**Searching among crystals that contain tellurium for a given maximum zone-centre phonon frequency without LO shift**

Which of 13 crystals that contain tellurium has a maximum zone-centre phonon frequency without LO shift of 345 cm⁻¹, within 20 cm⁻¹? The maximum zone-centre phonon frequency without LO shift is calculated with r2SCAN in VASP, one candidate at a time. Known values of mean atomic mass for the candidates are listed below.

| candidate | structure | mean atomic mass (u) |
|---|---|---|
| Hg2TeS | P4/mmm | 140 |
| Be2TeSe | I-42d | 56 |
| PtGeTeS | R3m | 107 |
| Sn3Te2Se | P-3m1 | 115 |
| Cd3Te2Se | P-3m1 | 112 |
| HgCdTe2 | P3m1 | 142 |
| Pb3Te2Se | I4/mmm | 159 |
| TeO2 | rutile | 53 |
| La4TeSO4 | Cmmm | 78 |
| PbTe | rock salt | 167 |
| CaTeO4 | Cmcm | 39 |
| Ga2Au2TeS3 | C2 | 95 |
| Cs2TeCl6 | Fm-3m | 67 |

In earlier results for crystals that contain tellurium, the mean atomic mass and the maximum zone-centre phonon frequency without LO shift mostly move in opposite directions: a higher mean atomic mass comes with a lower maximum zone-centre phonon frequency without LO shift. The search uses this. The search starts with Sn3Te2Se, which gives 141 cm⁻¹. To raise the value, a candidate with a lower mean atomic mass is taken: La4TeSO4, at 78 u. The result is 538 cm⁻¹. A straight line through the two most recent points reaches the target at a mean atomic mass of roughly 96 u. The nearest candidate left is Ga2Au2TeS3, at 95 u, and its result is 344 cm⁻¹. This is the crystal sought. The search ends after three runs.